### Screening crystals that contain aluminium for a target cohesive energy

Which of 13 crystals that contain aluminium has a cohesive energy of 3.725 eV/atom, within 0.080 eV/atom? We calculate the cohesive energy with AFQMC in the unnamed plane-wave code, one candidate at a time. The structures were not relaxed with the method used for these calculations. They come from an earlier relaxation with r2SCAN. The table gives the known mean atomic mass of every candidate.

```
candidate    structure  mean atomic mass (u)
Al6AsN5           P31m                    26
ZnAlPSe            R3m                    51
AlN          rock salt                    20
BeAl2SiP4        I-42m                    27
AlCuS2            R-3m                    39
AlSb          wurtzite                    74
LiAlO2             R3m                    16
Al3InP4           Amm2                    40
Al3InAs4          Amm2                    62
AlSb       zinc blende                    74
InAlN2           P-4m2                    42
AlCuO2            R-3m                    31
Al3InAs4          Pmm2                    62
```

The choice is guided by earlier results for crystals that contain aluminium, in which a higher mean atomic mass mostly goes with a lower cohesive energy.

InAlN2 is the first candidate. Its result is 4.739 eV/atom.

Since the result is above the target, the next candidate should have a higher mean atomic mass. We choose Al3InAs4 (Amm2) (62 u), which gives 3.683 eV/atom.

That is within the tolerance, so the search ends with this crystal.